# How we picked a crystal by its minimum direct gap from crystals of three elements

We had 8 crystals of three elements and wanted one with a minimum direct gap of 0.72 eV, give or take 0.10 eV. Each candidate took its own TM calculation in VASP 6.6.1, one after the other.

What we knew going in was the mean atomic mass of each candidate, shown below.

```json
[
  {"candidate": "In2Ge2O7", "structure": "C2/m", "mean atomic mass (u)": 44.3},
  {"candidate": "ZnGeSb2", "structure": "I-42d", "mean atomic mass (u)": 95.4},
  {"candidate": "TiGeO3", "structure": "cubic perovskite", "mean atomic mass (u)": 33.7},
  {"candidate": "CaMg3Se4", "structure": "Cm", "mean atomic mass (u)": 53.6},
  {"candidate": "ScIn5N6", "structure": "P3m1", "mean atomic mass (u)": 58.6},
  {"candidate": "KTaO3", "structure": "R-3", "mean atomic mass (u)": 53.6},
  {"candidate": "MgSiAs2", "structure": "I-42d", "mean atomic mass (u)": 50.6},
  {"candidate": "Li2SnTe3", "structure": "Imm2", "mean atomic mass (u)": 85.9}
]
```

We relied on a trend from earlier results for crystals of three elements: a higher mean atomic mass mostly came with a smaller minimum direct gap.

1. Our first calculation was for KTaO3 and gave a minimum direct gap of 4.71 eV.
2. Since the result was above the target, we moved to a higher mean atomic mass and took Li2SnTe3 (85.9 u), which gave 0.76 eV.

That result met the target, and we were done after two runs.